The question here is which of 11 crystals of space group P2 reaches a minimum direct gap of 3.19 eV, within 0.10 eV. Candidates are calculated one after the other with PBE, using VASP 6.6.1.

Earlier calculations give the formation energy for every candidate, as shown in the following table.

```
candidate    formation energy (eV/atom)
TiSiS4                          -0.6830
ZrSiGeO6                        -2.5396
HfTi3O8                         -3.1631
MgZnMo2O8                       -2.0637
HfSiGePbO8                      -2.0171
Hf3SiGe2O12                     -2.6625
MgCdW2O8                        -2.1418
SiGe2PbO8                       -1.5700
HfSi2GeO8                       -2.4570
ZrSiSnO6                        -2.4335
TiSiSe4                         -0.4651
```

Within crystals of space group P2, previous results show an opposite trend between the two properties: as the formation energy increases, the minimum direct gap mostly decreases. The next candidate is chosen with this in mind.

1. The first candidate is SiGe2PbO8, and its minimum direct gap comes out as 0.84 eV.
2. That is below the target. The next candidate therefore has a lower formation energy: Hf3SiGe2O12, at -2.6625 eV/atom, which gives 4.42 eV.
3. A linear estimate from the last two results places the target near a formation energy of -2.2871 eV/atom. The closest remaining candidate is MgCdW2O8, at -2.1418 eV/atom. It gives 3.14 eV.

With this result the search is complete. It took three runs in total.